The search covers 10 crystals of space group R-3m and looks for a volume per atom of 11.4 Å³ ± 0.7 Å³. Each candidate gets its own PBE calculation in VASP 6.6.1. The mean atomic mass of each candidate, known beforehand, appears below.

| candidate | mean atomic mass (u) |
|---|---|
| TlBiTe2 | 167 |
| Mn4AlCo8Si3 | 50 |
| LiFe6Ge4 | 58 |
| Al4CoNiRu2 | 53 |
| MgIn2N2 | 56 |
| Li4InAuGe2 | 61 |
| CaSnSe2 | 79 |
| Nb4WC5 | 62 |
| RbKSn2O3 | 59 |
| Er2Ti2Ni15 | 69 |

Among crystals of space group R-3m, earlier results show that a higher mean atomic mass mostly goes with a larger volume per atom. This guides the choice. The candidate Al4CoNiRu2 goes first and gives 12.7 Å³. Since the value is too high, we choose Mn4AlCo8Si3, whose mean atomic mass is lower at 50 u. Its result is 11.2 Å³. The result matches the target of 11.4 Å³ within the tolerance. This is the crystal the search looks for.